The following question is considered: at which strain along [110] under uniaxial stress is a transverse strain of -0.23 % obtained for MgSc (CsCl type), within 0.04 %? It is answered by calculations with PBEsol in GPAW. The settings open to calculation are restricted to -1.6, -0.8, +0.8 and +1.6 %.

The first run, at -0.8 %, gives 0.23 %.

Because the current result is too high and a crystal that is stretched in one direction usually shrinks across it, the search proceeds to +0.8 %. The value found there is -0.21 %.

The tolerance is thereby met, and no further runs are needed.